A wanted net spin moment per atom among films with (11-20) faces

Task: among 8 films with (11-20) faces, find one with a net spin moment per atom of 1.09 μB, within 0.01 μB. I compute one candidate at a time, using PW91 in SIESTA. All structures had been relaxed with PBEsol first.

From previous calculations, the candidates have the following densities of states near the Fermi level:

```
candidate           crystal structure                    film  DOS within 0.2 eV of the Fermi level (states/eV per atom)
CoNiPd(11-20)                       –  8 Å, Pd at the surface                                                       1.16
FeCo3Ni3Pd2(11-20)                  –  8 Å, Fe at the surface                                                       1.14
Fe2Ni2AsP(11-20)                 R-3m                   7.4 Å                                                       0.57
MnPdTe2(11-20)                  P-3m1                   6.2 Å                                                       0.52
FeMo2(11-20)                CdI2 type                  10.9 Å                                                       0.81
InCo3Ni3Pd2(11-20)                  –  8 Å, In at the surface                                                       1.22
Co3Ni3Pd2Pt(11-20)                  –  8 Å, Pt at the surface                                                       1.22
Fe2TeSe(11-20)                  P-6m2                   3.9 Å                                                       1.42
```

I rely on a trend seen in earlier results for films with (11-20) faces: a higher density of states near the Fermi level usually means a larger net spin moment per atom.

Co3Ni3Pd2Pt(11-20) comes first. It gives 0.99 μB. That is below the target. Next is Fe2TeSe(11-20), with a higher density of states near the Fermi level of 1.42 states/eV per atom. Result: 1.09 μB. This crystal fits, which ends the search.